The density of BaZrO3 (cubic perovskite) is to be brought to 6.10 g/cm³, within 0.01 g/cm³, by choosing the pressure. Calculations use PBE in VASP. Only the settings 0, 1.5, 3 and 4.5 GPa are available for calculation.

The first run, at 0 GPa, gives 6.08 g/cm³.
The search has so far given a value that is too low. We used the fact that pressure raises the density to choose the next setting. That setting is 1.5 GPa. The result is 6.13 g/cm³.
No available setting meets the target of 6.10 g/cm³ within the tolerance. The target falls between the results for 0 GPa and 1.5 GPa, which are adjacent settings. Of these two, 0 GPa comes closest, with 6.08 g/cm³. Linear interpolation places the target at about 0.6 GPa.